# Tuning the mean nearest-neighbour distance of CaO (rock salt) through the pressure

Using PBEsol in VASP, we search for the pressure at which the mean nearest-neighbour distance of CaO (rock salt) equals 2.319 Å to within 0.003 Å. In answering this, we are restricted to the settings at which a run can be made, namely 0, 4, 8 and 12 GPa.

The search opens with a run at 4 GPa, which gives 2.363 Å. We know that pressure usually brings the atoms closer together. With the current value too high, this points us toward 12 GPa, and the run there gives 2.321 Å. This meets the target of 2.319 Å within the tolerance, which brings the search to an end.